### Tuning the volume per atom of Al3Ga2InP6 (Cm) by strain along [001] under uniaxial stress

The goal is a volume per atom of 22.512 Å³ for Al3Ga2InP6 (Cm), within 0.010 Å³. We vary the strain along [001] under uniaxial stress and calculate with GFN1-xTB in tblite. Calculations are available only at -1.6, -0.8, 0, +0.8 and +1.6 %.

We start at 0 %. This gives 22.418 Å³. The value so far is too low. Since stretching a crystal usually gives it more volume, the next run uses +0.8 %. It gives 22.474 Å³. A straight line through the last two points meets the target near +1.34 %. We take +1.6 %, the nearest setting, which gives 22.532 Å³. No setting meets the tolerance. The target of 22.512 Å³ lies between the results for +0.8 % and +1.6 %, two neighbouring settings. The closer one is +1.6 %, with 22.532 Å³. A straight line between the two results reaches the target near +1.32 %.